We want to find the strain along [001] under uniaxial stress at which RbKLa2Te4 (C2/m) has a volume per atom of 40.94 Å³, allowing a tolerance of 0.01 Å³. The calculations use PBE in VASP. We were able to run the calculations at 0, +0.5, +1 and +1.5 %, and at no other settings.

The first run, at 0 %, gives 40.76 Å³. With the value too low, the choice of the next setting follows from the fact that stretching a crystal usually gives it more volume. Accordingly, +1 % is tried next, and it yields 40.94 Å³. The search is therefore complete after two runs.